The lattice parameter c of CaZrAg2Pb2 (P-62m) as a function of the pressure

Using UPET with PET-MAD-S 1.6, we search for the pressure at which the lattice parameter c of CaZrAg2Pb2 (P-62m) equals 9.146 Å to within 0.008 Å. Keep in mind that runs are possible at 0, 2, 4 and 6 GPa and at no other settings.

At 0 GPa, the first calculation yields 9.204 Å. We know that pressure usually shortens the lattice parameters. With the current value too high, this points to 4 GPa as the next setting, and the run there gives 9.092 Å. A linear estimate from the last two runs points to about 2.1 GPa. The nearest setting we can use is 2 GPa, and it gives 9.148 Å. This is within the tolerance, so the search ends here.